Among 11 crystals of space group I-42d, the aim is a minimum direct gap of 1.11 eV (tolerance 0.20 eV). Candidates are calculated one by one using HSE06@PBE in GPAW. Prior relaxation of the structures used r2SCAN.

Known values of mean atomic mass for the candidates are as follows.

| candidate | mean atomic mass (u) |
|---|---|
| InAlSb2 | 96.33 |
| SrGeH2O4 | 28.28 |
| CdSiP2 | 50.61 |
| BaGeH2O4 | 34.50 |
| GePbH2O4 | 43.23 |
| LiAlTe2 | 72.28 |
| CaGeH2O4 | 22.34 |
| AlInAs2 | 72.91 |
| AgInTe2 | 119.47 |
| SnS2 | 60.94 |
| AlInP2 | 50.94 |

Among crystals of space group I-42d, previous calculations indicate that those with a higher mean atomic mass tend to have a smaller minimum direct gap. The search uses this trend.

The first candidate is BaGeH2O4, with a minimum direct gap of 6.25 eV. To lower the result, the search moves to a higher mean atomic mass with InAlSb2 (96.33 u), which gives 1.13 eV. This is the crystal sought, and the search ends after two runs.